How I found the strain along [001] under uniaxial stress for a chosen volume per atom in B3BiO6 (C2)

I wanted to find the strain along [001] under uniaxial stress at which B3BiO6 (C2) has a volume per atom of 11.26 Å³, give or take 0.02 Å³, and used PBEsol in VASP to get there. For this I'm restricted to runs at -2.4, -1.6, -0.8 and 0 %.

I started at 0 % and got 11.59 Å³. The result so far is too high, and stretching a crystal usually gives it more volume. That points to -1.6 %, and the run there gave 11.37 Å³. From a linear estimate on the last two runs, the target should be at about -2.40 %. I went with -2.4 %, the nearest option, and it gives 11.26 Å³. This is close enough to 11.26 Å³, so no further runs were needed.